We searched 13 crystals of space group C2 for a minimum direct gap of 0.63 eV within 0.07 eV, running PBE+D3(BJ) in Quantum ESPRESSO on one candidate at a time. Each candidate's formation energy, taken from earlier calculations, is given in the table.

| candidate | formation energy (eV/atom) |
|---|---|
| ZnHg2S3 | -0.393 |
| SiPbBr6 | -0.926 |
| SiPbCl6 | -1.184 |
| ZnHg2Te3 | -0.135 |
| AlB5As3N3 | -0.147 |
| Bi4Se3O3 | -0.656 |
| Cd3SeS2 | -0.574 |
| TeSe11 | 0.003 |
| CdSi2PbO7 | -1.981 |
| SiGeAs2Cl2 | -0.150 |
| ZnHg2Se3 | -0.285 |
| InB5Sb3N3 | 0.231 |
| AlB5P3N3 | -0.334 |

We relied on a trend seen earlier for crystals of space group C2, where those with a higher formation energy mostly had a smaller minimum direct gap.

For the first candidate, AlB5As3N3, the minimum direct gap came out as 1.52 eV. This was too high, so the next candidate had a higher formation energy: InB5Sb3N3, at 0.231 eV/atom. It gave 0.58 eV. This crystal was the one sought, which ended the search.